For Ga2InTeSe2 (single layer), the question is which strain along the line at right angles to a shortest lattice vector under uniaxial stress brings the minimum direct gap to 1.78 eV, within 0.01 eV. Runs with HSE06@PBE in GPAW 26.7.0 settle it. Before these calculations were made, the structures were relaxed with r2SCAN, a different method. We are restricted to the settings 0, +1, +2 and +3 %, since these are the only ones for which calculations can be run.

The first run, at 0 %, gives 1.89 eV. The first run used a setting at one end of the available range, and its value came out too high. Only the settings on one side of it therefore remain, and the next is +2 %, which gives 1.76 eV.

With the target between the values at 0 % and +2 %, the next step is +1 %, lying between these two. It yields 1.82 eV. The available settings do not allow the target of 1.78 eV to be met within the tolerance. The two neighbouring settings +1 % and +2 % bracket it, and +2 % comes nearer, with 1.76 eV. A straight line between their results meets the target at about +1.7 %.